A crystal is sought among 15 films that contain aluminium whose ionisation energy lies within 0.10 eV of 5.65 eV. The candidates are calculated in turn with r2SCAN, run in VASP 6.6.1. The structures used here come from an earlier relaxation with PBEsol. The table below gives the band gap of every candidate, taken from earlier calculations.

```
candidate         crystal structure                     film  band gap (eV)
Al2Ga3P5(11-20)                 R3m                    7.7 Å          1.525
Al4SbAs2P(11-20)                R3m                    8.1 Å          1.149
Ba9Al2GaN9(0001)                  –   8 Å, Al at the surface          0.906
Sc5AlN6(10-10)                 P31m                    5.4 Å          1.244
AlAgSeS(010)                     Cc                   12.2 Å          2.140
VAlC2(11-20)                    R3m                    9.8 Å          0.894
Al3In2P5(11-20)                 R3m                    8.0 Å          1.644
Al2GaAs3(100)                 I-4m2                   10.0 Å          1.049
AlH3(010)                      Pnnm                   11.0 Å          3.445
Al5Sb2P3(100)                 I-4m2                    8.1 Å          0.853
LaAlH6(11-20)                  R-3m                   12.9 Å          2.759
AlP(110)                zinc blende                   13.6 Å          1.363
AlB2PN2(100)                   Imm2                    5.3 Å          0.575
Al5As2P3(110)                     –  10 Å, As at the surface          1.118
NaLiAl2O4(010)                 C2/m                    7.1 Å          3.795
```

Earlier results for films that contain aluminium show that those with a larger band gap mostly have a higher ionisation energy. This guides the choice of candidates.

1. The first candidate is Ba9Al2GaN9(0001). Its ionisation energy comes out as 2.93 eV.
2. The result is below the target. The next candidate should have a larger band gap, and AlH3(010) (band gap 3.445 eV) gives 6.58 eV.
3. A linear estimate places the target near a band gap of 2.798 eV. The next candidate is LaAlH6(11-20) (2.759 eV), the closest of those remaining, with a result of 5.65 eV.

The search ends here after three runs: this crystal meets the target.